# Which biaxial strain in the (110) plane gives Ni4N (Pm-3m) the volume per atom we want?

Using PBEsol in GPAW, I look for the biaxial strain in the (110) plane at which the volume per atom of Ni4N (Pm-3m) equals 9.90 Å³, within 0.01 Å³. You can choose among -1, -0.5, 0, +0.5 and +1 %, since these are the settings at which runs can be done.

The first calculation is at +1 %. It gives 10.03 Å³. With the value too high, I look at what we know: stretching a crystal usually gives it more volume. This points me to 0 %, and that run gives 9.95 Å³.

The linear estimate from the last two runs is about -0.62 %. I use -0.5 %, the nearest available setting, which gives 9.90 Å³. The result lies within the tolerance, so I am done after three runs.